To find out which biaxial strain in the (100) plane gives SiGe2Sn (Pm) a volume per atom of 24.32 Å³, within 0.05 Å³, we carry out a series of r2SCAN calculations in VASP 6.6.1. Calculations are available only at the following settings: -1.5, -0.75, 0, +0.75 and +1.5 %.

We begin at 0 % and obtain 24.84 Å³. The value so far is too high. Since stretching a crystal usually gives it more volume, the next setting to try is −1.5 %, which gives 24.29 Å³. Since this agrees with 24.32 Å³ within the tolerance, the search is complete after two runs. Interpolated between the runs, the setting for exactly 24.32 Å³ is about −1.418 %.